We want to find the share of Mg replaced by Cd at which Mg3Zn5O8 (Pm) has a band gap of 2.53 eV, give or take 0.08 eV. To get there, we run mBJ in VASP. The geometries come from an earlier relaxation with r2SCAN. Keep in mind that the choices are 0, 33.3, 66.7 and 100 %. We can't do a run at any other setting.

First try: 66.7 %, which gives 2.16 eV. The value is below the target, but one run doesn't tell us which way to move. At 33.3 % we get 2.54 eV. That lands inside the tolerance around the target of 2.53 eV, so we stop.